Adjusting the lattice parameter c of NiCu (Cmmm) by pressure

This section follows a search for the pressure at which the lattice parameter c of NiCu (Cmmm) equals 4.0860 Å within 0.0050 Å, using PBE in Quantum ESPRESSO. We cannot choose the setting freely, because runs are possible only at 0, 3, 6, 9 and 12 GPa.

We start at 0 GPa and obtain 4.1790 Å. As pressure usually shortens the lattice parameters, and the present value is too high, the search moves towards 6 GPa. With this setting we obtain 4.1268 Å. The linear estimate from the last two runs is about 10.7 GPa. The nearest available setting is 12 GPa, and there the value is 4.0833 Å. This is within the tolerance of the target, so the search ends here.